Screening crystals of two elements by longitudinal speed of sound

Which of 14 crystals of two elements has a longitudinal speed of sound of 6.6 km/s, within 0.1 km/s? We calculate the longitudinal speed of sound with PET-OMat-S in UPET, one candidate at a time. Each candidate already has a calculated mean nearest-neighbour distance. The values are these:

| candidate | mean nearest-neighbour distance (Å) |
|---|---|
| Co3Ge2 (P-6m2) | 2.34 |
| MgS (zinc blende) | 2.47 |
| NbH2 (fluorite) | 1.98 |
| Al7Pd3 (Im-3m) | 2.57 |
| GeO2 (Pa-3) | 1.95 |
| CrNi4 (I4/m) | 2.46 |
| NiS3 (Pmmm) | 2.41 |
| MgTe (R3m) | 2.82 |
| Nb2Mo3 (C2/m) | 2.76 |
| Ru5Mo3 (Pmm2) | 2.69 |
| ScSe (rock salt) | 2.74 |
| Hf3Mn (P4/mmm) | 2.83 |
| Si3Sb4 (P6_3/m) | 2.66 |
| GeTe (R3m) | 2.84 |

The choice follows a trend seen in earlier results for crystals of two elements. Those with a larger mean nearest-neighbour distance mostly have a lower longitudinal speed of sound.

The first calculation treats Al7Pd3 and yields 5.7 km/s. The value is too low. Next comes NiS3, with a smaller mean nearest-neighbour distance of 2.41 Å, and it gives 6.1 km/s. The result stays under the target. The next candidate, Co3Ge2, has a smaller mean nearest-neighbour distance (2.34 Å) and gives 5.3 km/s. The rule of thumb fails for Co3Ge2, whose result lies further from the target. Other factors than the mean nearest-neighbour distance matter too. Since the value is too low, we choose NbH2, whose mean nearest-neighbour distance is smaller at 1.98 Å. Its result is 6.7 km/s. This crystal meets the target of 6.6 km/s. The search ends after four runs.